# Screening of films with (100) faces that contain selenium by electron affinity

Of 10 films with (100) faces that contain selenium, the one whose electron affinity equals 4.14 eV to within 0.04 eV is to be identified. Calculations are done singly, with PBEsol using VASP. From previous calculations, the following values of the band gap are known for the candidates.

```
candidate         crystal structure   film  band gap (eV)
Hg3Te2Se(100)                 I-4m2  9.1 Å          0.482
BaSeS3(100)                  P2_1/m  5.4 Å          1.507
Hg5TeSe2S2(100)                Imm2  6.5 Å          0.478
Mg3TeSeS(100)                  Imm2  8.5 Å          2.145
Cd3Te2Se(100)                  Imm2  4.5 Å          1.969
Sn4PbTe4Se(100)              I4/mmm  4.4 Å          0.898
Sc2GeTe2Se2(100)               Imm2  8.4 Å          0.406
Cd2TeSe(100)                 Pmn2_1  6.7 Å          1.752
Pb7Se2S5(100)                  C2/m  8.2 Å          1.011
SnPb2Te2Se(100)                Imm2  4.4 Å          0.721
```

In earlier work on films with (100) faces that contain selenium, crystals with a larger band gap have mostly shown a smaller electron affinity. The next candidate is chosen with this in mind.

The first calculation, for SnPb2Te2Se(100), yielded 3.62 eV. Too low. Following the rule of thumb, Sc2GeTe2Se2(100) was chosen next for its smaller band gap of 0.406 eV, and it gave 4.14 eV. This identifies the crystal in question, and no further candidates were examined.